The task: find, among 14 crystals that contain hafnium, a crystal whose band gap comes within 0.20 eV of 1.16 eV. Quantum ESPRESSO 7.5 computes one candidate after the other with PBE. Before these calculations, PBEsol relaxes the crystal structures.

The search can draw on the mean atomic mass, known for all candidates and listed below.

| candidate | mean atomic mass (u) |
|---|---|
| Zr3HfZn4O12 (R3) | 45.28 |
| NaHfCu3Se4 (P-43m) | 78.67 |
| HfTi2O6 (C2) | 41.14 |
| Sr2HfSnO6 (P4/mbm) | 56.84 |
| ZrHfAl4C5 (R3m) | 39.79 |
| Zr2HfTiO8 (Pm) | 44.73 |
| Ca2HfMnBi4 (P-4m2) | 143.69 |
| ZrHfPb2O6 (Amm2) | 78.01 |
| HfIn (Pnma) | 146.66 |
| ZrHfPt2Ge2 (P-4m2) | 134.19 |
| ZrHf3O8 (Amm2) | 62.89 |
| BaHfCuO4 (I4mm) | 63.34 |
| HfMnSi (Cmcm) | 87.17 |
| ZrHf4SnO12 (I222) | 61.99 |

For crystals that contain hafnium, earlier results link the two properties in opposite directions: where the mean atomic mass is higher, the band gap is mostly smaller. That pattern steers the search.

First up is HfTi2O6, yielding 3.87 eV. Too high. We turn to HfMnSi, whose mean atomic mass is higher at 87.17 u, and obtain 0.00 eV. On a straight line, the target sits at a mean atomic mass around 73.37 u. We pick ZrHfPb2O6, whose mean atomic mass of 78.01 u comes closest, and obtain 2.25 eV. A linear estimate from the last two results points to a mean atomic mass near 82.45 u. The closest candidate left is NaHfCu3Se4, at 78.67 u, which yields 1.30 eV. This crystal fits the target, and the search finishes after four runs.